The target is a density of 4.09 g/cm³ for TiSi2 (Cmcm), to within 0.01 g/cm³. Runs with PBEsol in VASP at different values of the biaxial strain in the (001) plane are used to locate it. The calculations are restricted to the following settings: -0.75, 0, +0.75 and +1.5 %.

We begin at 0 %, which yields 4.14 g/cm³.
Because stretching a crystal usually lowers its density, a result that is too high tells us which side of the range to try next. We therefore choose +0.75 % and obtain 4.09 g/cm³.
This is within the tolerance, and the search ends with two runs in total.